Which biaxial strain in the (001) plane brings the volume per atom of PtRu5 (Pmmn) to 13.71 Å³, within 0.02 Å³? r2SCAN calculations in VASP are made at several settings to find out. Runs are available only at -0.75, 0, +0.75 and +1.5 %.

A first calculation at 0 % yields 13.83 Å³.

It is known that stretching a crystal usually gives it more volume. The value so far being too high, -0.75 % was chosen next and gave 13.70 Å³. The target of 13.71 Å³ is met within the tolerance, and the search is complete.